The task is to find the biaxial strain in the (0001) plane that gives PtSe2 (CdI2 type) a density of 9.877 g/cm³, to within 0.007 g/cm³. The density is calculated with PBE+D3(BJ) in VASP. The settings open to calculation are -3, -2, -1 and 0 %.

The first run, at -3 %, gives 10.021 g/cm³. At this stage the value is too high. Because stretching a crystal usually lowers its density, the search moves to -1 %. The result is 9.928 g/cm³. A straight line through the last two runs reaches the target at about +0.1 %. The nearest available setting is 0 %, and it gives 9.872 g/cm³. This value is close enough to the target of 9.877 g/cm³. No further run is needed.